This search covers 11 crystals of the CsCl type. We seek a Fermi velocity of 4.418 ×10⁵ m/s within 0.400 ×10⁵ m/s. Each candidate is calculated in turn with LDA in Quantum ESPRESSO. We used structures relaxed with PBEsol. The mean atomic mass is known for every candidate. It is listed below.

\begin{tabular}{lr}
\hline
candidate & mean atomic mass (u) \\
\hline
CoOs & 124.58 \\
MnCo & 56.94 \\
MnNi & 56.82 \\
InCo & 86.88 \\
ZrRu & 96.15 \\
CoNi & 58.81 \\
FeNi & 57.27 \\
ZnAu & 131.18 \\
MnFe & 55.39 \\
TaNb & 136.93 \\
AuSn & 157.84 \\
\hline
\end{tabular}

In earlier results for crystals of the CsCl type, a higher Fermi velocity mostly comes with a higher mean atomic mass. Candidates are chosen with this in mind.

We start with ZrRu. It gives 6.874 ×10⁵ m/s. Too high, so a crystal with a lower mean atomic mass is tried: CoNi, at 58.81 u, which gives 2.079 ×10⁵ m/s. A straight line gives about 77.02 u for the mean atomic mass. Among the remaining crystals, InCo (86.88 u) is nearest. The result is 2.928 ×10⁵ m/s. The search found no matching crystal. Judging by the results and the guiding rule, the wanted mean atomic mass lies between 86.88 u and 96.15 u. The untried candidates all fall outside these limits. Of the computed crystals, InCo came nearest, at 2.928 ×10⁵ m/s.